This section determines the uniaxial strain along z at which the pressure of BeTe (zinc blende) reaches 0.9 GPa, within 0.1 GPa. The answer is obtained from PBEsol calculations in the unnamed code. The available runs are restricted to the settings -3, -2.5, -2, -1.5, -1, -0.5, +0.5, +1, +1.5, +2, +2.5 and +3 %.

The first run, at +0.5 %, gives −0.3 GPa. It is known that stretching a crystal lowers the pressure in it. With the present value too low, the appropriate next setting is −2.5 %, and it gives 1.6 GPa. Drawing a straight line through the two most recent results gives about −1.39 % for the target. The run at −1.5 %, the nearest available setting, gives 0.9 GPa. This lies within the tolerance, and the search is complete after three runs.

The runs described above are listed below in the order in which they were performed.

| strain (%) | pressure (GPa) |
|---|---|
| 0.5 | −0.3 |
| −2.5 | 1.6 |
| −1.5 | 0.9 |